### Finding the pressure that gives KNa2CuO2 (I4mm) a target volume per atom

For KNa2CuO2 (I4mm), the pressure is sought at which the volume per atom comes to 14.2 Å³ (within 0.2 Å³). Calculations with PET-OMat-S+D3(BJ) in UPET 0.3.1 were used for this. Runs can only be performed at the following settings: 0, 4, 8 and 12 GPa.

The initial run was done at 12 GPa and yields 13.5 Å³.
The value so far is too low. Since pressure lowers the volume per atom, the next run uses 8 GPa, which gives 14.1 Å³.
The target of 14.2 Å³ is thus met within tolerance, and the search stops here.